### Tuning the volume per atom of MgCl2 (R-3m) by biaxial strain in the (0001) plane

For MgCl2 (R-3m), the biaxial strain in the (0001) plane is varied until the volume per atom comes to 21.754 Å³ within 0.050 Å³. Method: PBE+D3(BJ), program: VASP. The available settings are limited to -1.2, 0, +1.2 and +2.4 %.

Run 1, at 0 %: 22.121 Å³. Because stretching a crystal usually gives it more volume, and the value obtained so far is too high, the search was moved to -1.2 %. This run gave 21.753 Å³. This falls within the tolerance, so no further settings were tried.